Finding the biaxial strain in the (10-10) plane that gives AlGaAg2O4 (P-6m2) a chosen minimum direct gap

We want the minimum direct gap of AlGaAg2O4 (P-6m2) at 2.11 eV, within 0.02 eV. Calculations with PBE in Quantum ESPRESSO tell us which biaxial strain in the (10-10) plane achieves this. Runs are available at -1.6, -0.8, 0, +0.8 and +1.6 % and at no other setting, so the answer must be one of these.

The first run, at +0.8 %, gives 1.78 eV. The result is below the target. To find the direction, we run at −0.8 % as well, and obtain 2.01 eV.

A straight line through the last two runs reaches the target at about −1.50 %. The nearest available setting is −1.6 %, which gives 2.11 eV. The result matches 2.11 eV within the tolerance, which ends the search.